**Determination of the share of Sn replaced by C yielding a specified mean nearest-neighbour distance for Si5Sn3 (P-43m)**

For Si5Sn3 (P-43m), the share of Sn replaced by C that brings the mean nearest-neighbour distance to 1.99 Å within 0.02 Å was sought through calculations with PBEsol in VASP. Calculations can be performed only at the following settings: 0, 33.3, 66.7 and 100 %.

The calculation at 33.3 %, the first of the series, gave 2.18 Å.

The result exceeds the target. Since one run cannot indicate the direction, a further run was made at 100 %, which yielded 1.99 Å. The value agrees with the target of 1.99 Å within the tolerance, and the search was therefore stopped after two runs.